Screening crystals of three elements for a chosen volume per atom

The task is to find which of 13 crystals of three elements has a volume per atom of 23.37 Å³, within 0.70 Å³. The volume per atom is calculated one candidate at a time with LDA in VASP.

For each candidate, the mean atomic mass is already known, as listed below.

| candidate | structure | mean atomic mass (u) |
|---|---|---|
| CsCdF3 | cubic perovskite | 60 |
| Li2ICl | R-3m | 44 |
| AuPd2Bi | Heusler | 155 |
| HfTiH4 | P4/mmm | 38 |
| Hf3Ga3Mo2 | P6_3/mcm | 117 |
| SrSnO3 | R-3c | 51 |
| LiTaO3 | R-3c | 47 |
| Al2TeSe | P-3m1 | 65 |
| Cu2SeO | P3m1 | 56 |
| Ge3Te2Se | P-3m1 | 92 |
| B3PN2 | Imm2 | 15 |
| CsKO | half-Heusler | 63 |
| GaIn2As3 | P3m1 | 87 |

For crystals of three elements, earlier results suggest a trend: the mean atomic mass and the volume per atom tend to rise together, so those with a higher mean atomic mass mostly have a larger volume per atom. This guides which one to pick.

Starting with B3PN2, the calculated volume per atom is 7.51 Å³. That is too low, so the next candidate should have a higher mean atomic mass: Ge3Te2Se, with a mean atomic mass of 92 u. It gives 23.81 Å³. That is close enough to 23.37 Å³, so the search stops with this crystal.